# K2PtC2 (P-3m1): finding the biaxial strain in the (11-20) plane that gives a chosen mean nearest-neighbour distance

This section determines the biaxial strain in the (11-20) plane at which K2PtC2 (P-3m1) attains a mean nearest-neighbour distance of 2.1206 Å, with a tolerance of 0.0010 Å. All runs use PBEsol in VASP. Calculations can be run only at the settings 0, +1.5, +3 and +4.5 %.

We begin at 0 %. The result is 2.1002 Å. The value so far is too low. It is known that stretching a crystal usually moves its atoms apart. The next setting is therefore +3 %, on the side this points to. It gives 2.1204 Å. The tolerance is satisfied. The search therefore ends.